# Setting strain along [100] under uniaxial stress so that MgZn2Te3 (Cm) has the wanted minimum direct gap

rev-vdW-DF2 calculations in VASP are used to find the strain along [100] under uniaxial stress at which MgZn2Te3 (Cm) has a minimum direct gap of 1.117 eV, to within 0.004 eV. The calculations used structures previously relaxed with r2SCAN. Runs are limited to 0, +1, +2 and +3 %.

At 0 % the calculation gives 1.197 eV. With the first run at one end of the range and its value too high, there is only one direction left to search. +1 % comes next and yields 1.172 eV.

A straight line through the last two runs reaches the target at about +3.2 %. Nearest available setting: +3 %, giving 1.114 eV. This meets the target within the tolerance, and no further runs are needed.